Using VASP with PBE, I determine at which share of Ti replaced by Hf the lattice parameter c of Ti2SiGe (Pmmm) is 4.502 Å, to within 0.020 Å. My calculations are restricted to the settings 0, 25, 50, 75 and 100 %, so I cannot evaluate any value in between.

My first calculation is at 100 %, with a result of 4.939 Å. The first run, at the extreme end of the available settings, gave a result that was too high, so only the settings on one side of it remain. I continue with 75 %, which gives 4.839 Å. Moving in the same direction, I run next at 50 % and obtain 4.635 Å. A straight line through the last two runs reaches the target at about 34 %. The nearest available setting is 25 %, which gives 4.578 Å. The last change was correct in direction but insufficient. The run at 0 % gives 4.457 Å. Between 0 % and 25 % there is no further setting to try, and the target of 4.502 Å falls between their results. Neither is within the tolerance. Closest: 0 %, giving 4.457 Å. Linear estimate for the target: about 9 %.